This search uses PBEsol in VASP to find out at which share of P replaced by C the lattice parameter a of MoP (WC type) comes to 3.21 Å, within 0.02 Å. The available settings are limited to 0, 33.3, 66.7 and 100 %.

Run one is at 33.3 % and comes out at 3.12 Å.

The result falls short of the target. To see which way to go, a second run at 0 % follows, giving 3.21 Å. Close enough to 3.21 Å, so no further runs are needed.